At which uniaxial strain along z does the pressure of Al2O3 (corundum) reach 1.78 GPa, within 0.30 GPa? Calculations with LDA in the unnamed plane-wave code answer this. Only the values -3, -2.25, -1.5 and -0.75 % can be sampled in the calculations.

The first run, at -3 %, gives 8.03 GPa. The value is too high at this point. We moved to -1.5 %, since stretching a crystal lowers the pressure in it. The new value is 3.86 GPa. A linear estimate from the last two runs puts the target near -0.75 %. The closest setting is -0.75 %. It gives 1.89 GPa. This meets the target of 1.78 GPa within the tolerance. The search ends.

The following table gives all runs above, in the sequence in which they were made.

```json
[
  {"strain (%)": -3, "pressure (GPa)": 8.03},
  {"strain (%)": -1.5, "pressure (GPa)": 3.86},
  {"strain (%)": -0.75, "pressure (GPa)": 1.89}
]
```